Which of these 13 crystals that contain aluminium has a Debye temperature of 513.9 K, within 20.0 K? I calculated the Debye temperature one candidate at a time with PET-MAD-S 1.6 in UPET 0.3.1.

The mean atomic mass is already known for each candidate:

| candidate | structure | mean atomic mass (u) |
|---|---|---|
| Al2GaBN4 | I-42m | 24 |
| Al5Cu | P-3m1 | 33 |
| AlGa2AsN2 | C222_1 | 45 |
| AlGa2As2N | P3m1 | 55 |
| CaAl2 | P6/mmm | 31 |
| Sc2AlInN4 | R3m | 36 |
| SrAl2GaSi | P-3m1 | 48 |
| AlCo | CsCl type | 43 |
| AlGa2InBi2As2 | Pm | 106 |
| Al2GaInP4 | Pm | 45 |
| Al2InBAs4 | P3m1 | 60 |
| Ta2Al5Cu | P4/mmm | 70 |
| Al2Pd | antifluorite | 53 |

The choice leans on earlier results for crystals that contain aluminium, where a higher mean atomic mass has mostly meant a lower Debye temperature.

Candidate 1 is Sc2AlInN4, with a Debye temperature of 740.3 K.

The result is above the target, so the next candidate should have a higher mean atomic mass. AlGa2As2N has 55 u and comes out at 370.1 K.

A linear estimate from the two most recent results suggests a mean atomic mass of approximately 48 u. The nearest remaining candidate is SrAl2GaSi, with 48 u, which yields 300.3 K.

With SrAl2GaSi, the result moved off target despite its mean atomic mass. The search goes on. Since the result is too low, I moved to AlCo, whose mean atomic mass is lower at 43 u, and this gives 694.4 K.

Too high. Going to a higher mean atomic mass, I picked AlGa2AsN2 (45 u), which gives 520.4 K.

That is the one. Finished after five runs.